Which of 14 crystals that contain cadmium has a formation energy of -0.41 eV/atom, within 0.06 eV/atom? To answer this, the formation energy is computed for each candidate in turn, with PBEsol+D3(BJ) in SIESTA.

Values of volume per atom from earlier calculations are available for all candidates and are given below.

```
candidate,volume per atom (Å³)
HgCdTe2 (P3m1),33.5
Cd4HgSe5 (I-4m2),28.1
Mg5CdTe6 (Pm),33.0
Cd3Cl4F2 (I4/mmm),26.3
NaCdF3 (cubic perovskite),16.3
Cd3Br2Cl2F2 (Fmmm),27.5
CdS (wurtzite),24.2
MgCdS2O8 (Amm2),11.4
Cd3HgSe2S2 (Pmm2),26.1
CsCdCO3F (P-6m2),15.2
CdZnS2 (R3m),21.6
MgCd2Te3 (Pm),33.3
Mg4CdSe3S2 (I-4m2),24.9
CdAu2SnS4 (I-42m),23.1
```

The choice was guided by a trend found in earlier results for crystals that contain cadmium: where the volume per atom is larger, the formation energy is mostly higher as well.

1. The search begins with Cd3HgSe2S2, which gives -0.49 eV/atom.
2. The result lies below the target, so Cd3Br2Cl2F2, whose volume per atom is larger at 27.5 Å³, is calculated next. It yields -1.32 eV/atom.
3. The calculation for Cd3Br2Cl2F2 moved the result away from the target, in contradiction to the rule of thumb. The volume per atom alone does not decide the outcome, and further candidates are calculated. Since the result is too low, HgCdTe2 is chosen next for its larger volume per atom of 33.5 Å³. Its calculated value is -0.12 eV/atom.
4. By a straight line through the last two points, the target corresponds to a volume per atom of about 32.0 Å³. Mg5CdTe6, with 33.0 Å³, is the closest of the remaining crystals and gives -0.66 eV/atom.
5. This result is too low, so a crystal with a larger volume per atom is taken next: MgCd2Te3, with 33.3 Å³. It gives -0.39 eV/atom.

This crystal is therefore the one sought.